Calculations with MACE-MPA-0 in MACE were used to find the biaxial strain in the (001) plane that brings the density of NiPdSiGe (Pmn2_1) to 7.73 g/cm³ within 0.01 g/cm³. Within this data set, the setting takes the values -3, -2, -1 and 0 % only.

The first run, at -2 %, gives 7.87 g/cm³. It is known that stretching a crystal usually lowers its density. As the value so far is too high, the next run used 0 % and yielded 7.73 g/cm³. The result agrees with the target of 7.73 g/cm³ within the tolerance, so no further runs were made.